Using VASP with PBEsol0, density is calculated candidate by candidate to find which of 17 crystals of two elements reaches 3.326 g/cm³ within 0.200 g/cm³.

Each candidate's mean atomic mass, available beforehand, is tabulated below.

```
candidate           mean atomic mass (u)
CdSe (zinc blende)                  95.7
HgS (zinc blende)                  116.3
PbS (rock salt)                    119.6
MoP (WC type)                       63.5
ZnSe (zinc blende)                  72.2
InTe (rock salt)                   121.2
HfC (rock salt)                     95.3
ZnS (zinc blende)                   48.7
BAs (zinc blende)                   42.9
SiC (zinc blende)                   20.0
AgBr (rock salt)                    93.9
CdO (rock salt)                     64.2
BeTe (zinc blende)                  68.3
GaAs (zinc blende)                  72.3
HgS (WC type)                      116.3
GaP (zinc blende)                   50.3
GaSb (zinc blende)                  95.7
```

Among crystals of two elements, a higher mean atomic mass has mostly gone with a higher density in earlier results. The choice of candidates follows this trend.

For BeTe, the first candidate, the calculated density is 5.163 g/cm³.

Next is BAs, whose mean atomic mass of 42.9 u is lower. Its result is 5.324 g/cm³.

The result for BAs moved away from the target, against the rule of thumb, so mean atomic mass is not the only factor. The search continues. A lower mean atomic mass is needed, and SiC (20.0 u) is calculated next, returning 3.273 g/cm³.

This identifies the crystal sought, which concludes the search.